**Matching a desired minimum direct gap within a set of crystals of two elements**

This search goes through 8 crystals of two elements to find one with a minimum direct gap of 0.721 eV within 0.100 eV. The calculations use BLYP+D3 in SIESTA 5.4.2, one crystal at a time.

The following table lists the candidates together with their known mean atomic mass.

```
candidate           mean atomic mass (u)
ZnAs (Pbca)                        70.15
ZnTe (zinc blende)                 96.49
ZnS (P6_3mc)                       48.72
MgS (rock salt)                    28.18
MgS (P6_3mc)                       28.18
CdS (P6_3mc)                       72.23
ZnO (rock salt)                    40.69
SiO2 (rutile)                      20.03
```

In earlier results for crystals of two elements, crystals with a higher mean atomic mass were mostly found to have a smaller minimum direct gap. This is taken into account when selecting the next candidate.

1. A first calculation, for ZnO, yields 2.139 eV.
2. The result lies above the target. We therefore move to a higher mean atomic mass and calculate ZnAs (70.15 u), which yields 0.772 eV.

It matches the target of 0.721 eV within the tolerance, and the search stops after two runs.